Search over pressure for a target mean nearest-neighbour distance of BaPbPI (Pmm2)

This search looks for the pressure at which BaPbPI (Pmm2) reaches a mean nearest-neighbour distance of 2.93 Å, within 0.01 Å. I ran the calculations with PBE in GPAW 26.7.0. Only the settings 0, 0.5, 1, 1.5 and 2 GPa are open to me for calculations.

I started at 0 GPa and obtained 2.99 Å.
At this point the result is too high. I know that pressure usually brings the atoms closer together, so the next setting to try is 0.5 GPa. It gave 2.98 Å.
I continued in the same direction to 1 GPa, since the previous step had not gone far enough. It gave 2.96 Å.
That moved toward the target but fell short. Going further, to 1.5 GPa, gave 2.95 Å.
The linear estimate from the two latest runs is 2.50 GPa. Taking the nearest setting, 2 GPa, I obtained 2.93 Å.
The result lies within the tolerance of the target, so no further runs are needed.